Which of 9 crystals of space group Pnma that contain sulfur has a maximum zone-centre phonon frequency without LO shift of 298.13 cm⁻¹, within 2.00 cm⁻¹? We calculate the maximum zone-centre phonon frequency without LO shift one candidate at a time with PBEsol in the unnamed code. For each candidate, the volume per atom is known from earlier calculations and appears below.

```
candidate,volume per atom (Å³)
CuPS,16.9
ThS2,21.7
Ca3GeS,26.9
BaZrS3,23.5
LaLuS3,23.4
YCuS2,19.5
CuBiS2,21.2
AgSbS,26.1
CuSbS2,20.0
```

In earlier results for crystals of space group Pnma that contain sulfur, volume per atom and maximum zone-centre phonon frequency without LO shift mostly move in opposite directions: a larger volume per atom tends to mean a lower maximum zone-centre phonon frequency without LO shift.

We start with YCuS2, whose maximum zone-centre phonon frequency without LO shift comes out as 374.31 cm⁻¹. Too high. We move to BaZrS3, whose volume per atom is larger at 23.5 Å³, and get 362.72 cm⁻¹. That is too high, so the next candidate should have a larger volume per atom: Ca3GeS, with 26.9 Å³. It gives 299.18 cm⁻¹. That lies close enough to 298.13 cm⁻¹, so this is the crystal the search was meant to find.